### Finding a crystal with a target minimum direct gap among crystals that contain zirconium

The aim is to find which of 8 crystals that contain zirconium has a minimum direct gap of 1.103 eV within 0.020 eV. Calculations with SCAN in GPAW 26.7.0 treat the candidates one after the other. Before computing these values, we optimize the structures with PBE+D3(BJ). We list the known mean atomic mass of the candidates below.

| candidate | structure | mean atomic mass (u) |
|---|---|---|
| ZrSe2 | Pca2_1 | 83.1 |
| ZrSnO4 | P-3m1 | 45.7 |
| ZrSe2 | P4_2/nmc | 83.1 |
| ZrSeS | P3m1 | 67.4 |
| ZrHfS4 | P2/m | 66.3 |
| Zr2Se3S | P-3m1 | 75.2 |
| ZrSe2 | P2_1/c | 83.1 |
| CeZrS2O2 | R3m | 54.6 |

The choice of candidates follows a trend seen in earlier results for crystals that contain zirconium. In these, a higher mean atomic mass usually comes with a smaller minimum direct gap.

We start with ZrHfS4 and obtain a minimum direct gap of 1.196 eV. The result lies above the target, which points to ZrSeS with its higher mean atomic mass of 67.4 u. It yields 1.526 eV. The rule of thumb fails for ZrSeS, whose result lies further from the target. The mean atomic mass alone thus does not determine the result, and we continue. To bring the value down, we move to Zr2Se3S, which has a higher mean atomic mass (75.2 u). Its result is 1.175 eV. Since the result is too high, the next candidate has a higher mean atomic mass. ZrSe2 (Pca2_1) (83.1 u) gives 1.115 eV. This makes it the crystal sought, and the search stops here.